Calculations with r2SCAN+D4 in the unnamed plane-wave code are used to identify which of 15 crystals of two elements reaches a band gap of 2.02 eV, within 0.10 eV. The candidates are treated one at a time.

The candidates are listed below together with their mean atomic mass, which is known beforehand.

| candidate | mean atomic mass (u) |
|---|---|
| ZnS (wurtzite) | 48.7 |
| In2O3 (P-4m2) | 55.5 |
| BeTe (zinc blende) | 68.3 |
| BeS (zinc blende) | 20.5 |
| ZnS (zinc blende) | 48.7 |
| AgCl (rock salt) | 71.7 |
| C5F4 (P2_1/c) | 15.1 |
| CaBr2 (Pnnm) | 66.6 |
| ZnS (R3m) | 48.7 |
| SiC (P6_3mc) | 20.0 |
| BaS2 (C2/c) | 67.2 |
| Ga2O3 (R-3c) | 37.5 |
| SiS2 (Ibam) | 30.7 |
| AuSb2 (fluorite) | 146.8 |
| Bi2S3 (R-3m) | 102.8 |

The choice of candidates is guided by a trend seen in earlier results for crystals of two elements, in which a higher mean atomic mass is mostly accompanied by a smaller band gap. Calculated first, ZnS (zinc blende) has a band gap of 2.75 eV. Too high, then. Moving to a higher mean atomic mass leads to CaBr2 (66.6 u), for which the calculation returns 5.15 eV. Here the rule of thumb fails: CaBr2 moves the result away from the target, showing that the mean atomic mass does not tell the whole story. The search carries on. Since the value is too high, the next candidate should have a higher mean atomic mass. AuSb2, with 146.8 u, gives 0.00 eV. A linear estimate from the last two results gives a mean atomic mass of about 115.3 u. Bi2S3 is nearest among those left. Its mean atomic mass is 102.8 u, and it gives 1.06 eV. The target should lie near a mean atomic mass of 63.0 u, by a straight line through the last two results. BaS2 has 67.2 u, the nearest value left. The calculation gives 1.95 eV. That matches the target of 2.02 eV, so this crystal is the one being looked for.